Among 8 crystals of space group Pmn2_1, one with a maximum zone-centre phonon frequency without LO shift of 191.9 cm⁻¹, within 10.0 cm⁻¹, is sought. The maximum zone-centre phonon frequency without LO shift is calculated for one candidate at a time at the PBE+D3(BJ) level with VASP. Values of the volume per atom from earlier calculations are given below for all candidates.

```
candidate,volume per atom (Å³)
AlHO2,7.081
Sb4Te3Se3,28.832
SnO,18.546
W2TeS3,19.174
Sb2S2IBr,27.441
Sb2AsBr2Cl,27.608
BiSbS2I2,29.341
W2Se3S,19.266
```

Candidates are selected on the basis that, for crystals of space group Pmn2_1, earlier results mostly link a larger volume per atom with a lower maximum zone-centre phonon frequency without LO shift.

Calculation of the first candidate, Sb2AsBr2Cl, gives 218.6 cm⁻¹.

The value exceeds the target, so a candidate with a larger volume per atom is chosen. For Sb4Te3Se3 (28.832 Å³), 197.0 cm⁻¹ is obtained.

This result is within the tolerance, so this crystal was identified as the one sought.